The question here is which of 10 crystals of space group R-3m has an elastic constant C11 of 256 GPa, within 10 GPa. We calculate the elastic constant C11 for one candidate at a time with MACE-MPA-0 in MACE.

We start from the volume per atom of the candidates, which earlier calculations have already provided.

```
candidate	volume per atom (Å³)
TiAl3Co3Mo	13.19
Ca3Li3CdPb	28.02
Sc4BN5	10.44
MgZn4O5	10.08
MnCuS2	16.68
Cu5Pt	15.60
Sn2SO3	17.09
Cs4SeS	48.49
Zr2TiMo2N5	11.05
Ni4CuPdSn2	13.74
```

The choice is guided by a trend seen in earlier results for crystals of space group R-3m: the ones with a larger volume per atom mostly have a lower elastic constant C11.

First up is Zr2TiMo2N5, with an elastic constant C11 of 346 GPa. That is too high. The next candidate, Sn2SO3, has a larger volume per atom (17.09 Å³) and gives 106 GPa. A linear estimate from the last two results points to a volume per atom of roughly 13.32 Å³. The closest remaining candidate is TiAl3Co3Mo, at 13.19 Å³, which gives 250 GPa. This is close enough to the target of 256 GPa, so the search ends with this crystal after three runs.